We seek the biaxial strain in the (001) plane at which the minimum direct gap of SrTiO3 (cubic perovskite) equals 3.689 eV to within 0.005 eV. The calculations use G0W0@PBE as implemented in ABINIT. Relaxation of the crystal structures had been carried out earlier, with PBE. Runs are limited to -4.5, -3, -1.5 and 0 %, and no intermediate settings are available.

Starting at 0 %, we obtain 3.582 eV. At the extreme setting used first, the value was too low. Settings on one side are therefore the only ones left, and −3 % was tried next. It gave 3.652 eV. Drawing a straight line through the two most recent points gives about −4.6 % for the target. The closest setting we can use is −4.5 %, and it yields 3.691 eV. This lies within the tolerance, and the search is complete after three runs in total.

A summary of these runs, in the order in which they were performed, is given in the following table.

| strain (%) | minimum direct gap (eV) |
|---|---|
| 0 | 3.582 |
| −3 | 3.652 |
| −4.5 | 3.691 |